# Matching a target elastic constant C11 within crystals that contain nitrogen

Using PET-OMAD-S+D3(BJ) in UPET 0.3.1, we calculate the elastic constant C11 of 14 crystals that contain nitrogen one by one until one comes within 10.0 GPa of 138.2 GPa.

We start from the formation energy of the candidates, which earlier calculations have already provided.

```
candidate  structure  formation energy (eV/atom)
Zn2IN           P3m1                     -0.0991
GaAlN2          R-3m                     -0.8870
ZnSiN2          P3m1                     -0.6859
AlGaIn4N6       P3m1                     -0.3386
Y3Sc2N5         R-3m                     -2.0529
ZnSiN2           R3m                     -0.6937
Zn2BrN          P3m1                     -0.2662
YAl2InN4         R3m                     -1.0416
SiGe5N8          I-4                     -0.4081
YAl4N5          I4/m                     -1.3956
Sc6GaN7         R-3m                     -1.9538
GaInB2N4       P-42m                     -0.4060
YSc2N3         P-3m1                     -2.1161
YSc2InN4        P4mm                     -1.5513
```

To choose among the candidates, we lean on earlier results for crystals that contain nitrogen. In those, a higher formation energy mostly came with a lower elastic constant C11.

The first candidate is ZnSiN2 (R3m), and its elastic constant C11 comes out as 341.0 GPa. To bring the value down, we choose a crystal with a higher formation energy, namely Zn2IN (-0.0991 eV/atom). The result is 140.1 GPa. This is close enough to the target of 138.2 GPa, so the search ends with this crystal after two runs.